For Bi3Sb (Pm), the strain along [001] under uniaxial stress is sought at which the density comes to 9.19 g/cm³, with a tolerance of 0.01 g/cm³. Each run is a PBEsol calculation in GPAW 26.7.0. Calculations are available only at 0, +0.75, +1.5 and +2.25 %.

The search starts at 0 %, where the result is 9.28 g/cm³. It is known that stretching a crystal usually lowers its density. Given a result that is too high, the search continued with +0.75 %, which gave 9.24 g/cm³. From a linear estimate through the last two points, the target lies at about +1.69 %. The next run therefore uses +1.5 % and gives 9.18 g/cm³. The value falls within the tolerance, which ends the search after three runs.